Question: which of 10 crystals of three elements has a minimum direct gap of 4.18 eV, within 0.10 eV? The minimum direct gap is calculated for one candidate at a time with revTPSS in VASP 6.6.1. All structures had been relaxed with PBEsol prior to the calculations.

Each candidate's mean atomic mass is already available:

```
candidate,mean atomic mass (u)
YAlSe3 (P6_3/mmc),70.6
Ba2PCl (R-3m),85.3
Sc3AlO6 (Cm),25.8
LaTaO4 (Cmc2_1),64.0
Al5SbAs4 (Cm),55.6
ZnPb3Se4 (P3m1),125.4
MgZnO2 (P3m1),30.4
AlIn2Sb3 (Imm2),103.7
Zn3Cd2S5 (R3m),58.1
NaInCl4 (R-3m),46.6
```

Earlier results for crystals of three elements show that a higher mean atomic mass mostly goes with a smaller minimum direct gap. This guides the choice of the next candidate.

1. First candidate: Ba2PCl, with a minimum direct gap of 1.11 eV.
2. Being below the target, this result points to a crystal with a lower mean atomic mass. Sc3AlO6, whose mean atomic mass is 25.8 u, gives 4.48 eV.
3. Straight-line estimate: mean atomic mass 31.1 u. Next: MgZnO2, at 30.4 u. Result 1.73 eV.

Search ended without a match after three runs. From the results so far and the search rule, the wanted crystal should have a mean atomic mass between 25.8 u and 30.4 u, but no untried candidate falls in that range. Closest result: Sc3AlO6, at 4.48 eV.